## Density of states near the Fermi level of Pt (fcc) as a function of thickness of a film with (001) faces

We look for the thickness of a film with (001) faces that brings the density of states near the Fermi level of Pt (fcc) to 1.855 states/eV per atom (tolerance 0.005 states/eV per atom), calculating with PBE in GPAW. The crystal structures were relaxed beforehand with r2SCAN. Settings available for runs: 3.9, 5.9, 7.9 and 9.9 Å. Intermediate values are not covered.

A first run at 7.9 Å yields 1.826 states/eV per atom.

This falls short of the target. A run at 5.9 Å is needed to see which way to go, and it yields 1.852 states/eV per atom. With this result inside the tolerance, the search is complete.